The task is to find the biaxial strain in the (0001) plane that gives PbI2 (CdI2 type) a maximum zone-centre phonon frequency without LO shift of 114.7 cm⁻¹ within 0.8 cm⁻¹. Each run is a rev-vdW-DF2 calculation in VASP 6.6.1. Runs are restricted to the following settings: -3, -1.5, 0, +1.5 and +3 %.

At 0 %, the first calculation gives 110.3 cm⁻¹. Too low, and one result says nothing about the direction. The next run, at +3 %, gives 103.0 cm⁻¹. Drawing a straight line through the last two results gives roughly −1.8 %. The next run is at −1.5 %, the nearest available setting, and gives 114.5 cm⁻¹. The value is acceptably close to 114.7 cm⁻¹, so no further runs are needed.